# Finding the biaxial strain in the (0001) plane that gives NiPd (R-3m) its wanted in-plane stress

Which biaxial strain in the (0001) plane gives NiPd (R-3m) an in-plane stress of 2.5 GPa, within 0.5 GPa, is the question here, and calculations with MEAM in LAMMPS settle it. Only the settings -1.5, -0.75, +0.75 and +1.5 % enter the calculations, so the answer must come from among them.

Starting at -0.75 %, we find -2.7 GPa.

The current result is too low, and more stretching needs more tensile stress. The next run therefore uses +1.5 % and yields 4.4 GPa.

Drawing a straight line through the two latest results puts the target near +0.90 %. At +0.75 %, the closest setting on offer, the result is 2.4 GPa.

This is within the tolerance of the target value, so the search ends.